Among 8 films with (001) faces, a crystal with an electron affinity of 3.8 eV, within 0.1 eV, was sought. Candidates were calculated one after another with PBE in GPAW 26.7.0.

Earlier calculations had already given the band gap of every candidate. These values were as follows.

\begin{tabular}{lrrr}
\hline
candidate & crystal structure & film & band gap (eV) \\
\hline
RbH(001) & rock salt & 6.0 Å & 2.856 \\
TlI(001) & – & 8 Å, Tl at the surface & 2.999 \\
KNaTe(001) & Pnma & 14.1 Å & 1.814 \\
RbKH2(001) & – & 11 Å, Rb at the surface & 2.407 \\
ZrGeSeO3(001) & – & 11 Å, Se at the surface & 0.300 \\
Ge(001) & diamond & 8.5 Å, H-capped & 1.061 \\
SiGe4(001) & C2/m & 16.5 Å, H-capped & 0.824 \\
CsI3(001) & Pnma & 10.5 Å & 1.921 \\
\hline
\end{tabular}

For films with (001) faces, earlier results showed that the electron affinity was mostly smaller where the band gap was larger. The search made use of this.

The first candidate, RbH(001), gave an electron affinity of 0.6 eV.

Since the value was below the target, the search moved to a smaller band gap with SiGe4(001), at 0.824 eV, which gave 3.8 eV.

This crystal met the tolerance, and the search stopped after two runs.